The task is to find which of 14 crystals that contain manganese has a density of 6.99 g/cm³, give or take 0.20 g/cm³. Each candidate is calculated in turn with PET-OMat-S, using UPET.

The following table shows the mean atomic mass of each candidate, a property available before the search begins.

| candidate | mean atomic mass (u) |
|---|---|
| MnGe2 (I4/mcm) | 67 |
| MnCd (CsCl type) | 84 |
| Mn2ZnAl4Ni (Pmmm) | 43 |
| MnCrFe8Si2B4 (I4/m) | 41 |
| Mn2AlCo4Ge (P4/nmm) | 56 |
| MnFePb4Te2Se4 (P3m1) | 126 |
| VMnC2 (P-6m2) | 32 |
| Mn3PtF8 (P-42m) | 43 |
| MnMoH (P3m1) | 51 |
| Mn6AlBSb (P-6) | 54 |
| LiMnS2 (R-3m) | 31 |
| Li4MnCo3O8 (C2/m) | 24 |
| TiMn2Co4Sb (P4/mmm) | 64 |
| Sc3MnS4 (Pm-3m) | 40 |

The choice of candidates is guided by what earlier results show for crystals that contain manganese: a higher mean atomic mass usually comes with a higher density.

Starting with MnGe2, we find a density of 7.50 g/cm³.

The last result lies above the target, which calls for a lower mean atomic mass. The candidate Mn2AlCo4Ge, at 56 u, yields 7.93 g/cm³.

The rule of thumb does not hold for Mn2AlCo4Ge, whose result moved away from the target. Other things besides the mean atomic mass matter, so the search continues. To bring the value down toward the target, we take MnCrFe8Si2B4, with a lower mean atomic mass of 41 u. Its result is 6.94 g/cm³.

The value now falls within the accepted range around the target, so this is the crystal the search was after.